Adjusting strain along [110] under uniaxial stress to reach a chosen density in HfO2 (rutile)

Aim of this series: the strain along [110] under uniaxial stress giving HfO2 (rutile) a density of 9.272 g/cm³ within 0.010 g/cm³, found from runs with PBEsol in Quantum ESPRESSO 7.5. The runs were limited to 0, +1, +2 and +3 %. No other settings were possible.

Run 1 was made at +2 % and gave 9.209 g/cm³.

Since the value was too low and stretching a crystal usually lowers its density, the setting was moved to 0 %. That run gave 9.345 g/cm³.

A linear estimate placed the target at about +1.1 %. The run was made at +1 % instead, as the nearest possible setting, and gave 9.277 g/cm³.

That met the target within the tolerance. The search was closed after three runs.